Finding the share of Ge replaced by Si that gives Ge3N4 (Fd-3m) a chosen mean nearest-neighbour distance

The question here is at which share of Ge replaced by Si the mean nearest-neighbour distance of Ge3N4 (Fd-3m) reaches 1.9429 Å, within 0.0060 Å. I answered it with PBE calculations in VASP 6.6.1. The set of possible settings is 0, 16.7, 50, 83.3 and 100 %, and no others can be run.

I started at 50 %. This gives 1.8492 Å. So far the value is too low. A single run cannot show the direction. The next run is at 83.3 %. It gives 1.8277 Å.

The result got worse after the last step. So I went the other way, to 0 %. There the result is 1.9446 Å. This result is within the tolerance of the target. The search ends here.

The runs described so far are listed below. The first run is at the top.

| share replaced (%) | mean nearest-neighbour distance (Å) |
|---|---|
| 50 | 1.8492 |
| 83.3 | 1.8277 |
| 0 | 1.9446 |